Which of these 12 crystals of space group Pm has an effective electron mass of 0.641 mₑ, to within 0.050 mₑ? We work through them one at a time with rVV10 in VASP.

Before starting, it helps to have the band gap of each candidate at hand. These values come from earlier calculations:

| candidate | band gap (eV) |
|---|---|
| Th2SeS5 | 1.403 |
| CrMo3O12 | 1.028 |
| Mo4Te7Se | 0.621 |
| Pb4SO3 | 1.314 |
| Bi4Se3S3 | 1.049 |
| Zn3SnTeSe3 | 0.650 |
| Ge2Pb2TeSe2S | 0.422 |
| Cr3WO12 | 1.085 |
| ThSe2S | 0.946 |
| MgGeSn2O4 | 1.005 |
| Na2C2SN2O | 3.483 |
| Au2C2SN2O | 1.562 |

Earlier results for crystals of space group Pm show that those with a larger band gap mostly have a larger effective electron mass. We use this to guide the choice among the candidates.

The first candidate is CrMo3O12. Its effective electron mass comes out as 1.524 mₑ. The result is above the target. We move to a smaller band gap and pick Mo4Te7Se (0.621 eV), which gives 0.646 mₑ. That meets the target of 0.641 mₑ within the tolerance, and the search stops here.